The question is which strain along [001] under uniaxial stress brings the volume per atom of Li2H2SeO5 (P2_1) to 11.12 Å³, within 0.01 Å³. It is answered by PBEsol calculations carried out with VASP. Runs are available at -2.4, -1.6, -0.8 and 0 % and at no intermediate or further settings.

The run at 0 % is the first and gives 11.23 Å³. The result so far is too high. Since stretching a crystal usually gives it more volume, the next run used −1.6 %, which gave 11.16 Å³.

Drawing a straight line through the last two points puts the target near −2.51 %. The run at −2.4 %, the nearest available setting, gives 11.12 Å³. This is within the tolerance, so the search ends after three runs.